**Transverse speed of sound across crystals of four elements**

I used PET-OMat-S in UPET to find which of 15 crystals of four elements reaches a transverse speed of sound of 3.2 km/s. The tolerance was 0.1 km/s, and each run covered one candidate.

From earlier calculations we have the mean nearest-neighbour distance for each candidate:

| candidate | structure | mean nearest-neighbour distance (Å) |
|---|---|---|
| Zr2HfMoN4 | C2/m | 2.215 |
| Ti3CrMoN5 | I4mm | 2.079 |
| Al3Ga3Bi2N4 | Cm | 2.114 |
| Y3Sc3FeSb2 | Amm2 | 2.893 |
| Nb2Mo2Se5S | Pm | 2.543 |
| TiAlCoCu | P4mm | 2.521 |
| ZrCr3CN3 | P3m1 | 2.064 |
| In6Sb3As2P | P3m1 | 2.726 |
| Ga2InSbAs2 | I-4m2 | 2.583 |
| TaNbAl12W2 | Pmmm | 2.711 |
| Rb2KScF6 | Fm-3m | 2.331 |
| NiPdPtSi | Pmc2_1 | 2.360 |
| Al3InBi3As | Cm | 2.673 |
| Mg3TeSeS | P3m1 | 2.569 |
| Ti4Ni4Si3Ge | Pm | 2.408 |

Earlier results tell us something about crystals of four elements. When the mean nearest-neighbour distance is larger, the transverse speed of sound is mostly lower. I relied on that.

1. Ti4Ni4Si3Ge came first. Its transverse speed of sound is 3.7 km/s.
2. The result is above the target. I moved to a crystal with a larger mean nearest-neighbour distance, Nb2Mo2Se5S with 2.543 Å. It comes out at 2.3 km/s.
3. From the last two runs, a linear estimate gives a mean nearest-neighbour distance of roughly 2.456 Å. TiAlCoCu has 2.521 Å, the nearest of those left. The result is 3.0 km/s.

The short answer is that the search found nothing. In total it took three runs. Based on what we computed and on the search rule, the mean nearest-neighbour distance we need lies between 2.408 Å and 2.521 Å. I went through the candidates we had not tried yet. None of them has a mean nearest-neighbour distance in that range. The best we got was 3.0 km/s, for TiAlCoCu.